Sought is the biaxial strain in the (0001) plane at which BaGeF6 (R-3m) has a density of 4.473 g/cm³, within 0.009 g/cm³. Calculations with MACE-MPA-0 in MACE are used. The settings available for runs are limited to 0, +0.8, +1.6 and +2.4 %.

Starting at 0 %, the result is 4.590 g/cm³. It is known that stretching a crystal usually lowers its density. With the current value too high, +0.8 % was therefore chosen next, and 4.532 g/cm³ was obtained. From a straight line through the last two results, the target is expected at about +1.61 %. The run at +1.6 %, the nearest possible, gives 4.474 g/cm³. This is within the tolerance, and the search ends.